Searching crystals of space group I-4m2 that contain silicon for a given maximum zone-centre phonon frequency without LO shift

Here the aim is to find, among 13 crystals of space group I-4m2 that contain silicon, one with a maximum zone-centre phonon frequency without LO shift of 375.9 cm⁻¹, within 20.0 cm⁻¹. The calculations use SevenNet-0 in SevenNet 0.13.0 and cover one candidate at a time. The following table collects known values. It lists the bulk modulus of each candidate, as found in earlier calculations.

<table>
<tr><th>candidate</th><th>bulk modulus (GPa)</th></tr>
<tr><td>Ti2SiGeO8</td><td>227.5</td></tr>
<tr><td>LaTaSiGeO8</td><td>162.2</td></tr>
<tr><td>Zr2SiGeO8</td><td>192.8</td></tr>
<tr><td>Hf2SiSnO8</td><td>195.4</td></tr>
<tr><td>Hf2SiGeO8</td><td>205.7</td></tr>
<tr><td>HfNiRuSi2</td><td>185.9</td></tr>
<tr><td>ZrNbSi2O8</td><td>187.9</td></tr>
<tr><td>LuMnCoSi2</td><td>145.6</td></tr>
<tr><td>NiPtSi</td><td>183.6</td></tr>
<tr><td>LaMnCoSi2</td><td>102.3</td></tr>
<tr><td>HfSiGeSnO8</td><td>194.1</td></tr>
<tr><td>ZrCoRuSi2</td><td>179.0</td></tr>
<tr><td>Zr2SiSnO8</td><td>183.3</td></tr>
</table>

Among crystals of space group I-4m2 that contain silicon, the bulk modulus and the maximum zone-centre phonon frequency without LO shift mostly rise together. So a higher bulk modulus points to a higher maximum zone-centre phonon frequency without LO shift. This guides the next choice.

The search begins with LaTaSiGeO8, which gives 841.6 cm⁻¹.

This is too high. So the next candidate should have a lower bulk modulus. It is LaMnCoSi2, with a bulk modulus of 102.3 GPa. It gives 367.9 cm⁻¹.

So this crystal meets the target of 375.9 cm⁻¹. The search stops.